**Thickness of a hydrogen-capped film with (110) faces required for a given minimum direct gap of C (diamond)**

The question is which thickness of a hydrogen-capped film with (110) faces gives C (diamond) a minimum direct gap of 2.106 eV, allowing 0.020 eV. It is settled by PBEsol calculations in Quantum ESPRESSO. The data cover the settings 5, 10.1, 15.1 and 20.1 Å and no others.

A first calculation at 5 Å returns 2.345 eV. Too high a value at the very first setting, which lies at one end of the range, leaves settings on one side only. Of these, 15.1 Å is tried next and gives 2.014 eV. Since the results at 5 Å and 15.1 Å lie on either side of the target, 10.1 Å is tried next, giving 2.100 eV. Here the result is close enough to 2.106 eV to fall within the tolerance, which ends the search.